Finding a crystal among crystals that contain indium that has the wanted formation energy

This entry follows a search through 12 crystals that contain indium for a formation energy of -1.61 eV/atom, within 0.09 eV/atom. Each candidate is calculated in turn with MACE-MPA-0, using MACE. From earlier calculations, the candidates have the following values of mean nearest-neighbour distance:

```
candidate     structure  mean nearest-neighbour distance (Å)
InAgO            P4/mmm                                 2.31
ZnAl2In2CdO8       Imm2                                 2.00
Ti12Al3InN4       Im-3m                                 2.24
In2Ni3Ag         P6/mmm                                 2.64
Na2In2SeO3         Imm2                                 2.26
Mg2AlInO5      P6_3/mmc                                 1.96
GaInO3           I4/mcm                                 2.01
Sc3Al2InN6           Cm                                 2.16
Al4In            I4/mmm                                 2.87
In2Ni3Cu3          R-3m                                 2.58
In4Cu7Au           P2/m                                 2.68
InHgSnO4         Pmc2_1                                 2.13
```

The choice is guided by earlier results for crystals that contain indium, where the formation energy is mostly higher when the mean nearest-neighbour distance is larger. The search begins with Sc3Al2InN6, at -1.27 eV/atom. Too high. We move to a smaller mean nearest-neighbour distance and try GaInO3 (2.01 Å), which gives -1.61 eV/atom. That matches the target of -1.61 eV/atom, so the search ends here.